### Volume per atom of ZnTe (zinc blende) as a function of pressure

Calculations with LAMMPS 22 Jul 2025 at the bond-order level are used to find the pressure at which ZnTe (zinc blende) has a volume per atom of 26.90 Å³ ± 0.08 Å³. No runs are provided outside the set 0, 1, 2, 3 and 4 GPa.

Run 1: 0 GPa, result 27.39 Å³. The current value is too high. Since pressure lowers the volume per atom, the next setting is 2 GPa, which gives 26.55 Å³. A linear estimate based on the last two runs gives 1.2 GPa. The closest available setting is 1 GPa. It yields 26.95 Å³. This value meets the target within the tolerance, and the search is finished after three runs.

All runs, in chronological order:

```
pressure (GPa)  volume per atom (Å³)
0                              27.39
2                              26.55
1                              26.95
```